Setting the maximum zone-centre phonon frequency without LO shift of HfTiPb2O6 (I4mm) through the pressure

For HfTiPb2O6 (I4mm), a maximum zone-centre phonon frequency without LO shift of 844 cm⁻¹ is wanted, within 3 cm⁻¹. The pressure that gives it is found from PBEsol calculations in the unnamed code. Available settings: 0, 2.5, 5 and 7.5 GPa. No other settings can be run.

A first run at 0 GPa gives 807 cm⁻¹.

Too low a value was returned by the first run. That run had been made at an extreme setting. For this reason the remaining candidates all lie on one side, and 5 GPa is taken next. The result is 842 cm⁻¹.

With this, the tolerance is met after two runs. No further runs are made.